Search over pressure for a target lattice parameter c of TaNbSe3 (P2_1/m)

The task was to determine at which pressure TaNbSe3 (P2_1/m) has a lattice parameter c of 9.070 Å to within 0.010 Å. I answered it with PBE runs in VASP 6.6.1. My runs are restricted to a fixed set of settings, namely 0, 2, 4 and 6 GPa.

The first run, at 0 GPa, gave 9.273 Å.

So far the result is too high. It is known that pressure usually shortens the lattice parameters. On that basis I continued with 2 GPa, which gave 9.192 Å.

I continued in the same direction to 4 GPa, since the previous step had not gone far enough. It gave 9.129 Å.

From a straight line through the last two runs I expected the target near 5.9 GPa. The run at 6 GPa, the nearest setting, gave 9.075 Å.

The result lies within the tolerance of the target, so no further runs are needed.